Using GPAW with PBE, several runs were made to find the biaxial strain in the (10-10) plane at which InAgAu2Sn (P3m1) has a density of 10.709 g/cm³, allowing a difference of 0.009 g/cm³. No settings other than -2.4, -1.2, 0, +1.2 and +2.4 % can be used in the calculations.

The search starts at 0 %, where the result is 10.813 g/cm³. At this stage the value is too high. Since stretching a crystal usually lowers its density, the search moved to +2.4 %, and the calculation there gave 10.704 g/cm³. With this value inside the tolerance, the search is finished.